# Matching a desired transverse speed of sound within crystals of space group Pm

The aim is to identify, from 12 crystals of space group Pm, a crystal whose transverse speed of sound equals 1.308 km/s with a tolerance of 0.080 km/s. Candidates are calculated one after another with SevenNet-l3i5+D3(BJ) in SevenNet. Each candidate is listed below together with its mean atomic mass, which is known beforehand.

```
candidate   mean atomic mass (u)
La3YO6                      60.2
MgZn2CdO4                   41.4
ZnHg5S6                    105.1
ZrHfSiGeO8                  41.5
Gd3YSc4O12                  46.6
GdY3Sc4O12                  39.8
AlGaIn6N8                   56.1
Li2C2SN2O                   14.2
Si4GeSnN8                   29.7
Mg4ZnCdO6                   30.9
HfSi4GeN8                   34.0
Lu3YO6                      71.0
```

For crystals of space group Pm, earlier data suggest that the transverse speed of sound is mostly lower where the mean atomic mass is higher, which is used to direct the search.

1. For the first candidate, Mg4ZnCdO6, the calculated transverse speed of sound is 4.011 km/s.
2. Since the result lies above the target, the next candidate should have a higher mean atomic mass. The choice is ZnHg5S6 (105.1 u), giving 1.353 km/s.

The target is reproduced within the tolerance, and this crystal is accordingly selected.